We want to find which of 13 crystals that contain germanium has a minimum direct gap of 6.518 eV, within 0.200 eV. We calculate the minimum direct gap for one candidate at a time with G0W0@PBEsol in VASP 6.6.1. For the geometry, we rely on a prior relaxation with PBEsol. The table below lists the known mean atomic mass of each candidate.

| candidate | structure | mean atomic mass (u) |
|---|---|---|
| TiPtGe | half-Heusler | 105.19 |
| Si3GeO8 | Immm | 23.74 |
| Hf2GeSnO8 | P2/m | 56.36 |
| SiGeO4 | Cmmm | 27.45 |
| GeSnO4 | Cmmm | 42.56 |
| SiGe3O8 | R-3 | 31.16 |
| Si4GeSn | Imm2 | 50.61 |
| Hf2SiGeO8 | P-4m2 | 48.81 |
| SiGe2SnO8 | P2/m | 35.00 |
| Si3GeO8 | Cmmm | 23.74 |
| Mg2TiGeO6 | R3 | 26.51 |
| GeO2 | Fd-3m | 34.88 |
| GeO2 | P3_121 | 34.88 |

The choice follows a trend from earlier results. In crystals that contain germanium, the minimum direct gap is mostly smaller when the mean atomic mass is higher.

We start with Si4GeSn, whose minimum direct gap comes out at 0.746 eV. This is below the target, so we pick a crystal with a lower mean atomic mass next: Si3GeO8 (Cmmm), with a mean atomic mass of 23.74 u. It gives 6.465 eV. The search stops here, after two runs, because this crystal meets the target closely enough.